Target: a lattice parameter c of 9.88 Å ± 0.04 Å for GeBr4 (P2_1/c), by adjusting the pressure. Calculations: r2SCAN+D3(BJ), VASP. Only the settings 0, 1, 2 and 3 GPa are available for runs.

The search begins at 0 GPa, with a result of 10.25 Å.

The current result is too high, and pressure usually shortens the lattice parameters. The search therefore moves to 2 GPa and obtains 9.68 Å.

From a linear estimate the target lies at about 1.3 GPa. Running at the nearest setting, 1 GPa, yields 9.88 Å.

This meets the target of 9.88 Å within tolerance, and the search ends after three runs in total.

The runs discussed on this page are summarised in the table below, in the order they were made.

| pressure (GPa) | c (Å) |
|---|---|
| 0 | 10.25 |
| 2 | 9.68 |
| 1 | 9.88 |